## Searching crystals of space group R3m that contain selenium for a target formation energy

The aim is to find a crystal among 13 crystals of space group R3m that contain selenium whose formation energy is -0.647 eV/atom, accurate to 0.030 eV/atom. Candidates are run one at a time with PET-MAD-S 1.6+D3(BJ) in UPET.

The table below lists the mean nearest-neighbour distance for each candidate, taken from earlier calculations.

| candidate | mean nearest-neighbour distance (Å) |
|---|---|
| BiPTe2Se | 2.857 |
| Cd4HgTe3Se2 | 2.722 |
| Zn2Hg2SeS3 | 2.426 |
| Hg4Te3Se | 2.767 |
| BiSb3Te3Se3 | 2.936 |
| Al2TeSe | 2.546 |
| Cd7Se3S4 | 2.561 |
| W4SeS7 | 2.416 |
| Zn5Te3Se2 | 2.524 |
| Bi2TeSeS | 2.946 |
| MoTeSe | 2.598 |
| Zn7Se3S4 | 2.352 |
| Hg7Se3S4 | 2.587 |

In earlier work on crystals of space group R3m that contain selenium, the formation energy has generally been higher where the mean nearest-neighbour distance is larger, so we pick candidates with that in mind. The first candidate is Cd4HgTe3Se2, and its formation energy comes out as -0.527 eV/atom. Too high, then, so we look for a smaller mean nearest-neighbour distance and pick MoTeSe (2.598 Å). The result is -0.513 eV/atom. For MoTeSe, the result moves away from the target, which the rule of thumb did not lead us to expect. Other factors besides the mean nearest-neighbour distance must play a part, so the search goes on. Since the value is too high, a crystal with a smaller mean nearest-neighbour distance comes next. That is Zn5Te3Se2, at 2.524 Å, and it yields -0.658 eV/atom. That makes this the crystal we were after, and the search is complete.